At which pressure does the lattice parameter c of In3Ag2Au3Pd4 (P-3m1) equal 11.05 Å, within 0.01 Å? Calculations with r2SCAN in VASP 6.6.1 settle it. Only 0, 3, 6, 9 and 12 GPa can be used. Other settings are not available for runs.

The first run is at 3 GPa. It gives 11.25 Å. So far the result is too high. Since pressure usually shortens the lattice parameters, the search moves to 6 GPa. That run gives 11.18 Å. A linear estimate from the last two runs points to about 11.6 GPa. The closest setting that can be used is 12 GPa. The result there is 11.05 Å. The result meets the target of 11.05 Å within the tolerance. The search stops after three runs.